This search looks for the biaxial strain in the (001) plane at which the mean nearest-neighbour distance of Si3Ge (P-4m2) comes to 2.3693 Å, to within 0.0020 Å. PET-OMat-S calculations, run in UPET. Runs are possible only at -4.5, -3, -1.5 and 0 %.

At 0 % the result is 2.3854 Å. As stretching a crystal usually moves its atoms apart, a value that is too high calls for a step toward -3 %. That run gives 2.3558 Å. A straight line through the last two runs reaches the target near -1.6 %. Nearest available setting -1.5 % gives 2.3706 Å. The target is met within tolerance after three runs. No further runs.